Picking from films that contain iridium a crystal with the right density of states near the Fermi level

I looked for one of 12 films that contain iridium with a density of states near the Fermi level of 0.56 states/eV per atom within 0.04 states/eV per atom, calculating the candidates one by one with PBEsol in VASP 6.6.1.

The candidates' mean nearest-neighbour distances, from calculations done earlier, are set out in this table:

```json
[
  {"candidate": "NiIrRuSi6(100)", "crystal structure": "Imm2", "film": "7.8 Å", "mean nearest-neighbour distance (Å)": 2.35},
  {"candidate": "IrSi(001)", "crystal structure": "Pnma", "film": "12.5 Å", "mean nearest-neighbour distance (Å)": 2.39},
  {"candidate": "CoIr2(100)", "crystal structure": "Immm", "film": "6.7 Å", "mean nearest-neighbour distance (Å)": 2.52},
  {"candidate": "CoAgIr(100)", "crystal structure": "Imm2", "film": "4.0 Å", "mean nearest-neighbour distance (Å)": 2.48},
  {"candidate": "TiIrSi(010)", "crystal structure": "Pnma", "film": "5.8 Å", "mean nearest-neighbour distance (Å)": 2.46},
  {"candidate": "Pd2Ir(010)", "crystal structure": "Cmmm", "film": "11.6 Å", "mean nearest-neighbour distance (Å)": 2.67},
  {"candidate": "Al2CuIr(110)", "crystal structure": "Cmme", "film": "4.3 Å", "mean nearest-neighbour distance (Å)": 2.49},
  {"candidate": "CeIr2Si2(100)", "crystal structure": "I4/mmm", "film": "6.1 Å", "mean nearest-neighbour distance (Å)": 2.50},
  {"candidate": "LaIrP(110)", "crystal structure": "I4_1md", "film": "4.4 Å", "mean nearest-neighbour distance (Å)": 2.45},
  {"candidate": "IrRuO4(100)", "crystal structure": "P-42_1m", "film": "4.5 Å", "mean nearest-neighbour distance (Å)": 1.91},
  {"candidate": "Ir3W(0001)", "crystal structure": "P6_3/mmc", "film": "11.0 Å", "mean nearest-neighbour distance (Å)": 2.64},
  {"candidate": "AgIrGe2(100)", "crystal structure": "Pmn2_1", "film": "5.5 Å", "mean nearest-neighbour distance (Å)": 2.45}
]
```

I chose candidates with one trend in mind: in earlier results for films that contain iridium, those with a larger mean nearest-neighbour distance tend to have a higher density of states near the Fermi level.

For NiIrRuSi6(100), the first candidate, the density of states near the Fermi level came out as 0.38 states/eV per atom. With the result too low, I turned to LaIrP(110), which has a larger mean nearest-neighbour distance (2.45 Å), and obtained 0.57 states/eV per atom. This crystal fits the target, so no further candidates needed checking.